**Screening crystals that contain cadmium for a given effective hole mass**

Which of the 8 crystals that contain cadmium has an effective hole mass within 0.030 mₑ of 0.883 mₑ? I calculated the candidates in turn with PBE, using GPAW. Before these calculations, the structures were relaxed with a different method, r2SCAN.

The minimum direct gap of each candidate is known from earlier calculations and is listed below.

<table>
<tr><th>candidate</th><th>structure</th><th>minimum direct gap (eV)</th></tr>
<tr><td>Zn2Cd3HgTe6</td><td>Cm</td><td>0.4</td></tr>
<tr><td>GaCdS2Cl</td><td>P2/m</td><td>0.8</td></tr>
<tr><td>ZnCd5Se5S</td><td>Cm</td><td>0.7</td></tr>
<tr><td>InCdS2Cl</td><td>P2/m</td><td>0.8</td></tr>
<tr><td>ScCdS2Cl</td><td>P2/m</td><td>1.2</td></tr>
<tr><td>CdP2</td><td>I4_122</td><td>1.5</td></tr>
<tr><td>Cd4HgTe5</td><td>I-4</td><td>0.4</td></tr>
<tr><td>AlCdS2Cl</td><td>P2/m</td><td>1.6</td></tr>
</table>

For crystals that contain cadmium, previous results indicate that the minimum direct gap and the effective hole mass tend to rise together: where the minimum direct gap is larger, the effective hole mass is mostly larger as well. This informs the order of candidates.

The calculation for ZnCd5Se5S, the first candidate, gives 0.208 mₑ.

Too low, so CdP2 was next, as its minimum direct gap of 1.5 eV is larger. The result was 0.544 mₑ.

That is too low, so the next candidate should have a larger minimum direct gap: AlCdS2Cl, at 1.6 eV. It gave 0.900 mₑ.

With this result, the crystal sought has been found, after three runs.